**Searching crystals that contain scandium for a target shear modulus**

Which of these 10 crystals that contain scandium reaches a shear modulus of 17 GPa, to within 2 GPa? To find out, we run CHGNet 0.3.0 calculations in the chgnet package, one crystal after another. The table below lists the volume per atom of each candidate, taken from earlier calculations.

| candidate | structure | volume per atom (Å³) |
|---|---|---|
| LaScAlBiO6 | R3 | 12.40 |
| ScRu | CsCl type | 16.55 |
| KScSn2O6 | P4/mmm | 13.23 |
| ScAg | CsCl type | 20.42 |
| Mg3Sc | Cu3Au type | 23.09 |
| ScNiBi | half-Heusler | 20.50 |
| LaScRuBiO6 | R3 | 13.30 |
| La2ScAlO6 | P4/mmm | 12.28 |
| MgSc | CsCl type | 22.92 |
| ScNiSb | half-Heusler | 19.20 |

The search draws on a trend seen in earlier results for crystals that contain scandium: a larger volume per atom mostly comes with a lower shear modulus.

1. For KScSn2O6, the first candidate, we get 34 GPa.
2. Above target. Going to a larger volume per atom, we calculate ScRu (16.55 Å³) and get 22 GPa.
3. A straight line through the last two results puts the target at a volume per atom of about 17.93 Å³. Of the candidates left, ScNiSb comes nearest with 19.20 Å³, and it gives 7 GPa.

The search ends here without a match. Based on the results so far and the rule that guided the search, the wanted crystal should have a volume per atom between 16.55 Å³ and 19.20 Å³, but none of the untried candidates falls in that range. The closest result came from ScRu, at 22 GPa.